**Selecting from crystals of the CdI2 type on the basis of band gap**

Here 8 crystals of the CdI2 type are searched for a band gap of 1.55 eV, within 0.06 eV, with one candidate at a time calculated by HSEsol in the unnamed plane-wave code. Structural relaxation preceded these calculations and was done with r2SCAN+D3(BJ).

Already known for each candidate is the mean atomic mass, given in the following table.

| candidate | mean atomic mass (u) |
|---|---|
| PdTe2 | 120.5 |
| NiO2 | 30.2 |
| HfSe2 | 112.1 |
| HfTe2 | 144.6 |
| ZrS2 | 51.8 |
| NiSe2 | 72.2 |
| PdSe2 | 88.1 |
| ZrSe2 | 83.1 |

Among crystals of the CdI2 type, a higher mean atomic mass has mostly gone with a smaller band gap in earlier results, and this guides the search.

The search starts with NiSe2, which gives 0.00 eV. Too low a result calls for a lower mean atomic mass, and NiO2, with 30.2 u, gives 2.52 eV. Taking a straight line through the last two results, a mean atomic mass of about 46.4 u should meet the target. This makes ZrS2, at 51.8 u, the next choice, and it gives 1.58 eV. Since this is within the tolerance of the target value, this crystal is the one that was looked for, found after three runs.